We want to find the strain along [0001] under uniaxial stress at which HfB2 (P6/mmm) has a density of 11.198 g/cm³, to within 0.010 g/cm³, using TPSS calculations in VASP. Calculations are available only at the following settings: 0, +1, +2 and +3 %.

We begin at +2 % and obtain 11.133 g/cm³.
The value so far is too low. Since stretching a crystal usually lowers its density, the next setting to try is 0 %, which gives 11.275 g/cm³.
A straight line through the last two runs reaches the target at about +1.1 %. The nearest available setting is +1 %, which gives 11.205 g/cm³.
This is close enough to 11.198 g/cm³ to end the search, which took three runs in total.